For BP (wurtzite), the biaxial strain in the (0001) plane yielding a minimum direct gap of 2.638 eV to within 0.010 eV is sought. PBE calculations with SIESTA are used for this purpose. No settings other than -2, -1, 0, +1 and +2 % were available for the calculations.

An initial run at 0 % yields 2.755 eV. Since the value is too high and its dependence on the setting is not yet known, a run at +1 % is added, giving 2.698 eV. A straight line through the last two runs reaches the target at about +2.1 %. The nearest available setting, +2 %, gives 2.638 eV. The tolerance is therefore satisfied, and the search was completed after three runs.